Here the search is over 10 crystals that contain phosphorus for a mean nearest-neighbour distance of 2.542 Å, allowing 0.010 Å. The calculations are done one at a time with RPBE in SIESTA. As a guide, the mean atomic mass of all candidates is listed here.

| candidate | structure | mean atomic mass (u) |
|---|---|---|
| YPbPS | P4/mmm | 89.8 |
| AlSbP2 | P-4m2 | 52.7 |
| Ga3InP4 | R3m | 56.0 |
| Al4AsP3 | Cm | 34.5 |
| B2SbP | P3m1 | 43.6 |
| Hf2P | P-62m | 129.3 |
| Zr2P | P-62m | 71.1 |
| Ti2P | P-62m | 42.2 |
| ZrP | P6_3/mmc | 61.1 |
| AlGa3P4 | R3m | 45.0 |

Earlier results show that, for crystals that contain phosphorus, those with a higher mean atomic mass mostly have a larger mean nearest-neighbour distance. The choice of candidates follows this.

I started with YPbPS, whose mean nearest-neighbour distance comes out as 2.937 Å.

The value is above the target. A crystal with a lower mean atomic mass is needed, so I took Ti2P (mean atomic mass of 42.2 u), and it gives 2.548 Å.

That is within tolerance, so this crystal is the answer to the search.